The task: find the pressure at which MnCoAs2 (Pmn2_1) has a maximum atomic spin moment of 0.94 μB, give or take 0.03 μB. Each trial is an LDA calculation run in SIESTA. The structures used here were relaxed beforehand with PBE. Only the settings 0, 4, 8, 12 and 16 GPa are open to us, so we work with these.

We start at 0 GPa. The result is 1.37 μB. We began at one end of the range and got a value above the target. The search can only continue in one direction now. Trying 8 GPa gives 1.07 μB.

A straight line through the last two runs reaches the target at about 11.5 GPa. The nearest available setting is 12 GPa, and it gives 0.95 μB. We are within the tolerance now, and the search stops.